Out of 13 crystals of space group Cmmm that contain nitrogen, we wanted the one whose shear modulus is 141.83 GPa, give or take 2.00 GPa. Each candidate was calculated in turn with PET-OMAD-S, using UPET 0.3.1. We already have the formation energy of each candidate from previous calculations. They are:

\begin{tabular}{lr}
\hline
candidate & formation energy (eV/atom) \\
\hline
HfNb7N8 & -1.279 \\
ZrNb7N8 & -1.278 \\
YSc6InN8 & -1.748 \\
HfTiN & -1.433 \\
Sc7InN8 & -1.804 \\
Y2Sc4AlGaN8 & -1.572 \\
YScInN3 & -1.203 \\
Ca4ZnCdN4 & -0.719 \\
TiNb7N8 & -1.284 \\
Sc7AlN8 & -1.971 \\
ScAlGa2N4 & -0.925 \\
Nb8C5N & -0.731 \\
YSc7N8 & -2.049 \\
\hline
\end{tabular}

For crystals of space group Cmmm that contain nitrogen, earlier results suggest a trend: the formation energy and the shear modulus tend to move in opposite directions, so those with a higher formation energy mostly have a lower shear modulus. This guides which one to pick.

For the first run I took HfNb7N8, and the result is 136.33 GPa. This is less than the target, which points toward a lower formation energy. HfTiN, with −1.433 eV/atom, gives 123.97 GPa. This time the rule of thumb failed: HfTiN ended up further from the target. Clearly there is more to it than the formation energy, but the search continues. Since the value falls short, the next candidate is YSc6InN8, whose formation energy of −1.748 eV/atom is lower. The result is 136.11 GPa. A linear estimate from the last two runs gives a formation energy of roughly −1.896 eV/atom. The nearest crystal still available is Sc7AlN8 (−1.971 eV/atom), with a result of 160.63 GPa. From a linear estimate based on the last two results, a formation energy of about −1.800 eV/atom is needed. Among the remaining crystals Sc7InN8, at −1.804 eV/atom, is nearest to that. It gives 142.91 GPa. This is close enough to the target of 141.83 GPa, so the search ends here, after five runs.